We search 12 crystals that contain silicon for a maximum zone-centre phonon frequency without LO shift of 456.6 cm⁻¹, within 30.0 cm⁻¹, calculating one candidate at a time with r2SCAN+rVV10 in the unnamed plane-wave code. For all candidates, the mean atomic mass is known in advance:

```
candidate          mean atomic mass (u)
MgSiO3 (R3c)                       20.1
SiPbS4 (P-4m2)                     60.6
TiSiO4 (P6_3mc)                    23.3
Ba2SiN2Cl2 (C2/m)                  57.4
BaZn4Si3 (P4/mmm)                  60.4
SiTe2 (CdI2 type)                  94.4
SiCO4 (Cmmm)                       17.3
AlSiTe3 (P-31m)                    87.6
HfPdSi (Pnma)                     104.3
SiPbC2 (P3m1)                      64.8
La2Si2O7 (Fd-3m)                   40.5
ScInSiS (P3m1)                     55.0
```

Among crystals that contain silicon, a higher mean atomic mass has mostly gone with a lower maximum zone-centre phonon frequency without LO shift in earlier results, and the search uses this as a guide.

1. For the first candidate, SiPbC2, the maximum zone-centre phonon frequency without LO shift comes out as 811.8 cm⁻¹.
2. This is too high, so a crystal with a higher mean atomic mass is next: SiTe2, with a mean atomic mass of 94.4 u. It gives 329.3 cm⁻¹.
3. A linear estimate from the last two results places the target near a mean atomic mass of 86.6 u. The closest remaining candidate is AlSiTe3, at 87.6 u, with 508.2 cm⁻¹.

The search produced no match. Its rule and the results obtained narrow the required mean atomic mass to between 87.6 u and 94.4 u, and no candidate still untested lies in that range. Of the crystals computed, AlSiTe3 gave the closest value, 508.2 cm⁻¹.